Calculations with PBEsol in ABINIT determine the pressure at which the lattice parameter a of GaSb (zinc blende) comes to 5.8777 Å, within 0.0100 Å. Runs can be performed at 0, 2, 4, 6 and 8 GPa and at no other setting.

The search begins at 0 GPa, giving 6.1126 Å.

With the value too high and given that pressure usually shortens the lattice parameters, the next run uses 4 GPa. It gives 5.9781 Å.

Not far enough yet. Continuing to 6 GPa gives 5.9248 Å.

The last two runs, joined by a straight line, reach the target at about 7.8 GPa. The run at 8 GPa, the nearest setting, yields 5.8775 Å.

The result is within the tolerance, so the search stops here, after four runs.

All runs described above, in order of execution:

```
pressure (GPa)   a (Å)
0               6.1126
4               5.9781
6               5.9248
8               5.8775
```